Goal: find, among 12 crystals that contain aluminium, a crystal whose refractive index is within 0.030 of 2.837. The refractive index of each candidate is calculated separately with PBEsol in VASP. The candidates and their minimum direct gaps, as obtained in earlier calculations, are as follows.

| candidate | minimum direct gap (eV) |
|---|---|
| Ca2TaAlO6 (P4/mmm) | 2.3 |
| AlBN2 (Pmc2_1) | 4.5 |
| Sc2AlGaO6 (P-6m2) | 3.3 |
| Al3P2N (Cmc2_1) | 2.0 |
| ScAlIn2N4 (Cm) | 1.9 |
| LaScAl2O6 (P-3m1) | 3.9 |
| LaLuAl2O6 (I-42m) | 3.8 |
| HgAl2Se4 (I-4) | 1.5 |
| LuAlP2 (P3m1) | 1.7 |
| Al3As2P (I-4m2) | 1.7 |
| Al2GaB3N6 (Cm) | 4.1 |
| AlGa3O6 (Pm) | 2.3 |

For crystals that contain aluminium, earlier results indicate that the refractive index is mostly lower where the minimum direct gap is larger. The choice of candidates follows this trend. First, LuAlP2 is calculated. Its refractive index is 2.892. Since the value is above the target, the next candidate has a larger minimum direct gap: ScAlIn2N4 at 1.9 eV, giving 2.924. For ScAlIn2N4, the rule of thumb fails: the result moved away from the target. The minimum direct gap alone does not settle the matter, so the search goes on. To bring the value down, Al3P2N is chosen for its larger minimum direct gap of 2.0 eV. It yields 2.854. This value matches the target of 2.837 within the tolerance, so the search ends with this crystal.